# Setting share of K replaced by Na so that K2TaNbO6 (Fm-3m) has the wanted volume per atom

SevenNet-l3i5+D3(BJ) calculations in SevenNet 0.13.0 are used to find the share of K replaced by Na at which K2TaNbO6 (Fm-3m) has a volume per atom of 12.70 Å³, to within 0.02 Å³. Runs are limited to 0, 25, 50, 75 and 100 %.

Initial setting 50 % gives 12.80 Å³.

This is too high, but one point gives no direction. Trying 25 %, which gives 12.95 Å³.

A straight line through the last two runs reaches the target at about 67 %. Nearest available setting: 75 %, giving 12.70 Å³.

This is within the tolerance, so the search ends.